At which biaxial strain in the (001) plane does the mean nearest-neighbour distance of Co3RuSi8 (Cmmm) come to 2.323 Å, within 0.001 Å? We run MACE-MPA-0 calculations in MACE to find out. At present the workflow accepts just the settings -2.25, -1.5, -0.75 and 0 %.

The first result is 2.330 Å, at 0 %.

The result so far is too high. Since stretching a crystal usually moves its atoms apart, the search moves to -0.75 %, which gives 2.324 Å. That meets the tolerance, and the search for 2.323 Å ends here.